The target is a density of 4.307 g/cm³ for BaS (rock salt), with a tolerance of 0.007 g/cm³. The setting to be varied is the biaxial strain in the (001) plane. All runs use WC in SIESTA. The choice of setting is limited. A run can be made at 0, +0.5, +1 and +1.5 % only.

The first run, at +1.5 %, gives 4.285 g/cm³.

So far the result is too low. It is known that stretching a crystal usually lowers its density. The search therefore moves to +1 %. The value there is 4.320 g/cm³.

The target of 4.307 g/cm³ falls between the results of +1 % and +1.5 %, which are adjacent settings. Both miss the tolerance. We therefore report +1 % as the closest, with 4.320 g/cm³. A linear estimate gives about +1.19 % for the target.